Goal: a Debye temperature of 298 K, to within 9 K. The candidates are 15 crystals that contain tin. PET-MAD-S 1.6 calculations in UPET 0.3.1 are run for one at a time.

Known beforehand is the mean atomic mass of each candidate:

```json
[
  {"candidate": "CsSnI2Cl (Pmmm)", "mean atomic mass (u)": 108},
  {"candidate": "SiSn (P3m1)", "mean atomic mass (u)": 73},
  {"candidate": "Hf2SiSn (P2_1/m)", "mean atomic mass (u)": 126},
  {"candidate": "Si5GeSn2 (P3m1)", "mean atomic mass (u)": 56},
  {"candidate": "ZnIrRuSn (P4mm)", "mean atomic mass (u)": 119},
  {"candidate": "Mg4CuAu3Sn4 (P-43m)", "mean atomic mass (u)": 102},
  {"candidate": "MoSn3S8 (R-3m)", "mean atomic mass (u)": 59},
  {"candidate": "Hg2GeSnBi3P (P1)", "mean atomic mass (u)": 156},
  {"candidate": "Sn5PbC6 (P3m1)", "mean atomic mass (u)": 73},
  {"candidate": "Sn4Se7S (P1)", "mean atomic mass (u)": 88},
  {"candidate": "Si3Ge3Sn2 (Cm)", "mean atomic mass (u)": 67},
  {"candidate": "CuAuSn (R-3m)", "mean atomic mass (u)": 126},
  {"candidate": "Si3Ge2Sn (P3m1)", "mean atomic mass (u)": 58},
  {"candidate": "CuAuSnBi (P3m1)", "mean atomic mass (u)": 147},
  {"candidate": "ZrPdSn (half-Heusler)", "mean atomic mass (u)": 105}
]
```

The choice is guided by earlier results. In crystals that contain tin, a higher mean atomic mass mostly comes with a lower Debye temperature.

For Sn4Se7S, the first candidate, the calculation gives 160 K. Too low. We move to a lower mean atomic mass and pick Si5GeSn2 (56 u). The result is 345 K. Linear estimate: mean atomic mass near 64 u. Of the remaining crystals, Si3Ge3Sn2 is closest (67 u). The calculation gives 322 K. That is too high. So a crystal with a higher mean atomic mass comes next: SiSn, whose mean atomic mass is 73 u. It gives 289 K. It meets the tolerance. This crystal is the answer, found after four runs.